Here's a search for the biaxial strain in the (001) plane at which SrCl2 (fluorite) has a minimum optical phonon frequency of 145.5 cm⁻¹ (tolerance 1.0 cm⁻¹). All runs are PBEsol, done in the unnamed plane-wave code. We can only run at -2, -1, 0, +1 and +2 %, which means the closest match among those is the best we can report.

The first run, at 0 %, gives 140.7 cm⁻¹. That falls short of the target. To find the direction, the second run is at -1 %, giving 145.8 cm⁻¹. This one is inside the tolerance, which ends the search. Between the calculated settings, interpolation puts exactly 145.5 cm⁻¹ at around -0.94 %.